Search over biaxial strain in the (001) plane for a chosen band gap of Ba2ZrTiO6 (Fm-3m)

Target for Ba2ZrTiO6 (Fm-3m): a band gap of 2.171 eV, within 0.020 eV. I vary the biaxial strain in the (001) plane and calculate each setting with PBE in GPAW. My calculations are restricted to 0, +1.5, +3 and +4.5 %, so the answer has to come from those runs.

The first setting I try is +3 %. Result: 2.104 eV.

Too low, and the direction is unknown after one run. Second run at +1.5 %: 2.209 eV.

I end the search without a match. 2.171 eV lies between the results for +1.5 % and +3 %, which are neighbours, yet both miss by more than the tolerance. +1.5 % comes nearest with 2.209 eV. Interpolating linearly between them, I would expect 2.171 eV at about +2.0 %.